Which of 14 crystals that contain gallium has a density of 7.0 g/cm³, within 0.3 g/cm³? We answer this by calculating one candidate at a time with PBE in VASP. The following table gives the known mean atomic mass of the candidates.

| candidate | mean atomic mass (u) |
|---|---|
| Ga2B2PN3 (Cm) | 29.3 |
| Ga3AlN4 (Pm) | 36.5 |
| GaIn2As2P (P3m1) | 80.0 |
| Zr3Ga2 (P4/mbm) | 82.6 |
| GaCu2Ag3Pd2 (Pmmm) | 91.7 |
| Ga3InAsP3 (Amm2) | 61.5 |
| AlGaTlP3 (Imm2) | 65.7 |
| GaBSb2 (Cm) | 81.0 |
| ScAl3Ga4S12 (R3) | 39.5 |
| VGaGe2 (P3m1) | 66.5 |
| GaIn10Pb (C2) | 118.8 |
| CaGaSiH (P3m1) | 34.7 |
| YGa3N4 (Pm-3m) | 44.3 |
| Ga3Ir4Si (Im-3m) | 125.8 |

For crystals that contain gallium, earlier results indicate that the density is mostly higher when the mean atomic mass is higher. The next candidate is chosen with this in mind.

Run 1: YGa3N4, which gives 6.4 g/cm³. The result is below the target. We therefore choose a candidate with a higher mean atomic mass, namely Ga3InAsP3 (61.5 u), and obtain 4.5 g/cm³. The result for Ga3InAsP3 moved away from the target, against the rule of thumb. So the mean atomic mass is not all that counts. We continue the search. Since we are below the target, we move to a higher mean atomic mass. Zr3Ga2, at 82.6 u, gives 6.8 g/cm³. Hence this crystal is the one we set out to find, and the search ends.